For Ga2Tl2Se3S (P3m1), the volume per atom should be 25.87 Å³, within 0.06 Å³. Which pressure gives this? PBE+D3(BJ) calculations in VASP 6.6.1 are used to find out. We can run the calculation at 0, 0.5, 1 and 1.5 GPa only.

First run: 1.5 GPa. Result: 25.49 Å³. So far the value is too low. Since pressure lowers the volume per atom, we move to 0.5 GPa. The result is 26.22 Å³. Draw a straight line through the last two results. It meets the target near 0.98 GPa. So the next run is at 1 GPa, which gives 25.83 Å³. This meets the target 25.87 Å³. No further runs are needed.